Screening crystals of space group P-42_1m for a crystal with a given formation energy

We screen 8 crystals of space group P-42_1m for a formation energy of -3.220 eV/atom, allowing 0.100 eV/atom, with sequential LDA calculations in VASP. For every candidate, the mean atomic mass is already known and appears in the table below.

```
candidate   mean atomic mass (u)
NaAg2PS4                      50
HfTiO4                        48
NbMoO4                        42
WO3                           58
SrCaZrTiO6                    36
TaMoO4                        57
WS3                           70
TiNbO4                        34
```

Earlier results for crystals of space group P-42_1m show that those with a higher mean atomic mass mostly have a higher formation energy, and this guides the choice of candidates.

NaAg2PS4 comes first, with a calculated formation energy of -0.450 eV/atom.

To bring the value down, we move to TiNbO4, which has a lower mean atomic mass (34 u). Its result is -3.216 eV/atom.

The calculation for TiNbO4 gives -3.216 eV/atom and thus meets the target.